# Determination of the biaxial strain in the (110) plane at which GeSn (I-4m2) attains a prescribed Fermi velocity

The aim is to identify the biaxial strain in the (110) plane for which the Fermi velocity of GeSn (I-4m2) equals 11.974 ×10⁵ m/s to within 0.020 ×10⁵ m/s. This is addressed by calculations with FLEUR MaX-R8.1 at the LDA (VWN) level. Prior to these calculations, all structures had been relaxed with PBE. The settings accessible to the calculations are restricted to -1, -0.5, 0, +0.5 and +1 %.

The initial run is performed at -1 % and gives 12.234 ×10⁵ m/s. With the first run placed at the extreme setting and its value too high, all remaining candidates lay on one side. Of these, 0 % was calculated next and yielded 12.065 ×10⁵ m/s. The last two runs define a straight line that meets the target near +0.54 %. The closest setting that can be used is +0.5 %, which gives 11.966 ×10⁵ m/s. The result therefore agrees with the target of 11.974 ×10⁵ m/s within the tolerance, so no further runs were made. In total, three runs were required.